Using GPAW with HSE06@PBE, we change the biaxial strain in its plane for NbReS4 (single layer) until its minimum direct gap lies within 0.01 eV of 1.80 eV. Before the property calculations, each structure was relaxed with PBE. You can run the calculation at 0, +0.8, +1.6 and +2.4 %, but at no other setting.

Starting point: 0 %, giving 1.98 eV. The first run used an end setting of the range and its result was too high, so only settings on one side remain. The next is +1.6 %, which gives 1.85 eV. A straight line through the last two results points to roughly +2.22 %. We take +2.4 %, the nearest setting available, and get 1.79 eV. That meets the target 1.80 eV within the tolerance. Search complete after three runs.

All runs described above appear below in the order in which they were carried out.

```
strain (%)  minimum direct gap (eV)
0                              1.98
1.6                            1.85
2.4                            1.79
```